The question is simple to state: what biaxial strain in the (001) plane gives WMo3Se4S4 (Pm) a band gap of 0.44 eV, to within 0.02 eV? Calculations with rev-vdW-DF2 in VASP provide the answer. I can only run the calculation at the following settings: -2, -1, 0, +1 and +2 %.

A run at 0 % comes first, and it yields 0.75 eV.

That is too high, and a single run does not tell me which way to go, so I make a second run at +1 %. It gives 0.61 eV.

Fitting a straight line through the two latest runs, I estimate +2.2 %. At +2 %, the closest setting available, the value is 0.44 eV.

This is within the tolerance, so the search ends here.